Matching a desired density within crystals that contain cobalt

We search 8 crystals that contain cobalt for a density of 11.30 g/cm³ within 0.20 g/cm³. The density of each candidate is calculated separately with PET-OMAD-S in UPET.

The candidates and their known mean atomic masses are listed below.

| candidate | structure | mean atomic mass (u) |
|---|---|---|
| CoAsO3 | P4mm | 36.37 |
| Ti3NbCo12 | Cmmm | 58.98 |
| Al3CoIr2 | P-3m1 | 87.39 |
| ZrCo3B2 | P6/mmm | 48.27 |
| CoNi3Si8 | Pm-3m | 38.31 |
| MgCo6P4 | P-6m2 | 45.62 |
| Co2PdSi6 | P-3m1 | 43.64 |
| Al5Co2 | C2/m | 36.11 |

We rely on a trend found in earlier results for crystals that contain cobalt. A higher mean atomic mass there mostly comes with a higher density. This trend informs which candidate to try.

The first candidate is ZrCo3B2, with a density of 8.01 g/cm³. Since the value is too low, Ti3NbCo12 is taken next for its higher mean atomic mass of 58.98 u. The result is 8.83 g/cm³. Too low a result calls for a higher mean atomic mass. The candidate Al3CoIr2, at 87.39 u, gives 11.37 g/cm³. This crystal is the one that was sought. Its value matches the target of 11.30 g/cm³ within the tolerance.